This brief seeks the shear strain between [1-100] and [11-20] that brings the minimum direct gap of Al4C3 (R-3m) to 2.331 eV within 0.008 eV, using r2SCAN in VASP. Runs can be performed only at 0, +1.2, +2.4 and +3.6 %.

First run: 2.386 eV at 0 %. Too high at the first, end-of-range setting. That leaves settings on one side only. The next, +1.2 %, gives 2.355 eV.

A straight line through the last two runs reaches the target at about +2.1 %. The nearest available setting is +2.4 %, which gives 2.317 eV. No available setting gives 2.331 eV within the tolerance. The neighbouring settings +1.2 % and +2.4 % bracket it, and +2.4 % is the closer, with 2.317 eV. On a straight line between them, the target is reached at about +2.0 %.